For Ga3InO6 (Cm), we look for the pressure at which the lattice parameter c comes to 6.4521 Å within 0.0100 Å. All runs use PBEsol and are done in VASP. Runs can be done at 0, 3, 6, 9 and 12 GPa, but not at any setting in between or beyond.

Our starting point is 6 GPa, which gives 6.4291 Å.

The value we have is too low, and we know that pressure usually shortens the lattice parameters. That points us to 3 GPa. This run gives 6.4588 Å.

This result is close enough, so no further runs are needed.